Aim: among 14 films that contain magnesium, find one with an ionisation energy of 4.110 eV (tolerance 0.200 eV). Each candidate is calculated in turn with SCAN, using VASP 6.6.1. These calculations use geometries relaxed earlier with PBEsol.

The candidates and their band gaps, known from earlier runs:

| candidate | crystal structure | film | band gap (eV) |
|---|---|---|---|
| Mg2AsI(11-20) | P3m1 | 4.1 Å | 1.76 |
| MgO(001) | rock salt | 8.4 Å | 4.17 |
| Mg2SeS(010) | Pmmn | 5.3 Å | 3.03 |
| Mg3H2Cl4(100) | – | 7 Å, Cl at the surface | 5.05 |
| Mg2ZnO3(10-10) | P-3m1 | 10.4 Å | 0.32 |
| MgWO4(110) | I4_1/amd | 4.8 Å | 3.99 |
| MgTa2O6(001) | P4_2/mnm | 18.4 Å | 3.05 |
| MgGeN2(11-20) | P3m1 | 6.4 Å | 1.32 |
| MgSnO3(0001) | R-3 | 18.8 Å | 3.47 |
| Li3Mg4AgN4(101) | – | 12 Å, Ag at the surface | 0.28 |
| MgCdS2(11-20) | P3m1 | 8.2 Å | 3.00 |
| LiMgN(101) | – | 12 Å, Li at the surface | 1.56 |
| Mg2Si(110) | antifluorite | 8.9 Å | 0.78 |
| MgGeAs2(010) | Pna2_1 | 4.2 Å | 1.44 |

Earlier results for films that contain magnesium show that those with a larger band gap mostly have a higher ionisation energy. Used this to choose the next candidate.

Started with MgWO4(110). Its ionisation energy comes out at 7.740 eV.

Going to a smaller band gap because the value is too high: Li3Mg4AgN4(101), band gap 0.28 eV, result 3.176 eV.

Linear estimate from the last two results: target near a band gap of 1.04 eV. Closest remaining candidate is Mg2Si(110) (0.78 eV). Result: 3.975 eV.

Match found: this is the crystal that was looked for. Search closed.